We want the biaxial strain in the (0001) plane that brings the volume per atom of WMoTeSe3 (P3m1) to 21.939 Å³. A deviation of up to 0.070 Å³ is accepted. The runs use PET-MAD-S 1.6+D3(BJ), in UPET. Only a fixed set of settings is allowed: -1, 0, +1 and +2 %.

To begin, we take -1 %. This yields 21.460 Å³. So far the value is too low. Since stretching a crystal usually gives it more volume, the search moves to +1 %. The result is 22.161 Å³. A straight line through the last two runs reaches the target at about +0.4 %. The nearest setting available is 0 %. It gives 21.804 Å³. Settings 0 % and +1 % sit next to each other. Their results lie either side of 21.939 Å³. Neither falls within the tolerance. The best available is 0 %, at 21.804 Å³. Drawing a line between the two results gives about +0.4 %.